Calculations with PBEsol in Quantum ESPRESSO 7.5 are used to find the biaxial strain in the (001) plane that brings the band gap of CsPbI3 (P4/mbm) to 1.07 eV, within 0.02 eV. Calculations are available only at the following settings: -4.5, -3, -1.5 and 0 %.

The run at 0 % comes first and gives 1.32 eV. A value that is too high at an extreme setting leaves one direction open. The search moves to −3 %, which gives 1.07 eV. This is within the tolerance, which ends the search after two runs.